The aim is the share of Na replaced by Li at which the mean nearest-neighbour distance of Na2CO3 (P6_3/mmc) comes to 1.63 Å, within 0.01 Å. The runs use PBEsol in the unnamed code. Only the settings 0, 25, 50, 75 and 100 % can be computed.

At 100 %, the first run yields 1.61 Å. Starting from an end of the range gave a value that was too low. All remaining settings lie on one side, and 75 % is next. The result is 1.64 Å. This matches the target within the tolerance. The search ends here, after two runs. Exactly 1.63 Å would follow at about 83.3 %, by interpolation between the runs.